Target for CuInS2 (I-42d): a mean nearest-neighbour distance of 2.359 Å, within 0.001 Å. I vary the biaxial strain in the (100) plane and calculate each setting with PBE in VASP 6.6.1. Runs are possible at -3, -2, -1 and 0 % only, so I have to work with those points.

Run 1, at 0 %, gives 2.378 Å. The last result is too high, and stretching a crystal usually moves its atoms apart. I therefore chose -2 % as the next setting. Result: 2.365 Å. From a straight line through the last two runs the target should lie at about -2.9 %. At -3 %, the closest I can use, I get 2.359 Å. This is close enough to 2.359 Å, and the search ends.

Table of all runs so far, in the order made:

```
strain (%)  mean nearest-neighbour distance (Å)
0                                         2.378
-2                                        2.365
-3                                        2.359
```